At what share of B replaced by Al is the Debye temperature of BAs (zinc blende) equal to 382.74 K, within 10.00 K? We settle this with PBE calculations in VASP. Only the settings 0, 25, 50, 75 and 100 % can actually be computed here.

At 50 %, the first result is 475.22 K. The value is too high, and one run alone does not show the direction, so we add a run at 0 %. Result: 671.48 K. The last two runs, joined by a straight line, point to roughly 74 %. We take 75 %, the nearest option, which gives 424.51 K. The direction was right, but we are not there yet. At 100 %, further on, we get 383.96 K. This is within the tolerance, and no further runs are needed.